Adjusting the biaxial strain in the (0001) plane to obtain a target density for TiMoS4 (P-6m2)

Calculations with PBE+D3(BJ) in GPAW were used to establish the biaxial strain in the (0001) plane at which TiMoS4 (P-6m2) attained a density of 4.36 g/cm³, with a tolerance of 0.02 g/cm³. The grid of settings comprised -4.5, -3, -1.5 and 0 % only.

The first run, at 0 %, gave 4.25 g/cm³. Because stretching a crystal usually lowers its density, and the result up to that point was too low, −1.5 % was chosen next. It gave 4.36 g/cm³. With this result inside the tolerance, the search ended.